Here we search for the isotropic strain that gives BAs (zinc blende) a band gap of 1.33 eV, to within 0.01 eV. The calculations are done with r2SCAN, using the unnamed code. The settings available to us are limited to -3, -2.5, -2, -1.5, -1, -0.5 and 0 %, so the search has to stay within these values.

The first run, at -1 %, gives 1.35 eV. So far the value is too high. To learn which way to move, we need a second point, and we take it at -1.5 %. The result is 1.33 eV. That result lies within the tolerance, and we can stop here. The search took two runs.